For GaAlP2 (R3m), we search for the share of Ga replaced by In that gives a volume per atom of 21.800 Å³ within 0.100 Å³, calculating each setting with PET-OMat-S+D3(BJ) in UPET. Keep in mind that calculations are available only at 0, 33.3, 66.7 and 100 %, so the answer has to be one of these settings.

A first run at 33.3 % gives 21.002 Å³.

This is too low, and one run does not tell us which way to go. A second run at 66.7 % gives 21.851 Å³.

This is within the tolerance, so the search stops here.